Search among 13 crystals that contain nickel for a mean nearest-neighbour distance of 2.08 Å, tolerance 0.03 Å. Method: PBEsol in VASP 6.6.1, one candidate per run.

The search starts from the known mean atomic mass of each crystal, listed here.

```
candidate    structure  mean atomic mass (u)
Ni2Cu3AgSn2         Pm                    82
MgCo4NiO8        F-43m                    32
FeNi3            Fm-3m                    58
Al4NiPtRu2      P4/mmm                    70
Ti2Ni2SiSn      Pmn2_1                    60
AlCoNi2           R-3m                    51
FeNiB             Fmmm                    42
FeNiB2            Imma                    34
NiPdPt2Si4          Pm                    83
FeNi2Pt           Cmmm                    92
BaSrNiAsO6       F-43m                    45
LaMgNi4          F-43m                    66
FeNi2Cu            R3m                    59
```

The choice follows a trend seen in earlier results. For crystals that contain nickel, those with a higher mean atomic mass mostly have a larger mean nearest-neighbour distance.

1. FeNi2Pt is calculated first and gives 2.56 Å.
2. Above target. Next candidate: FeNi3, whose mean atomic mass is lower at 58 u. Result: 2.40 Å.
3. Too high. We choose FeNiB2, with a lower mean atomic mass of 34 u. It gives 1.93 Å.
4. Linear estimate from the last two results: mean atomic mass near 42 u. Closest remaining candidate: FeNiB, at 42 u. Result: 2.11 Å.

This crystal fits the target 2.08 Å. The search ends here, after four runs.